Adjusting the pressure to set the mean nearest-neighbour distance of Zr3Ag3Hg2 (Pmm2)

To find the pressure for which the mean nearest-neighbour distance of Zr3Ag3Hg2 (Pmm2) equals 2.8780 Å within 0.0020 Å, we run a series of PBEsol calculations in the unnamed plane-wave code. The choice is restricted to the settings 0, 2, 4 and 8 GPa, since runs are possible at these values only.

Our first run is at 8 GPa and gives 2.8594 Å. So far the value is too low. Since pressure usually brings the atoms closer together, the next run moves to the side that this points to, with 4 GPa, and gives 2.8788 Å. With the result inside the tolerance around the target of 2.8780 Å, the search is complete. An interpolation between the runs places the exact value of 2.8780 Å at roughly 4.16 GPa.